Search over the pressure for a specified minimum direct gap in NaLi2Sb (Heusler)

For NaLi2Sb (Heusler), we look for the pressure giving a minimum direct gap of 2.527 eV, accepting results within 0.040 eV. The calculations use LDA in FLEUR. Before these calculations, all structures had been relaxed with PBEsol. Only the settings 0, 2.5, 5 and 7.5 GPa are available for runs in this workflow.

At 5 GPa, the initial run yields 2.365 eV. Since the value is too low and one run gives no sense of direction, 7.5 GPa is tried next. The result is 2.521 eV. The result is close enough to 2.527 eV, and the search stops here after two runs.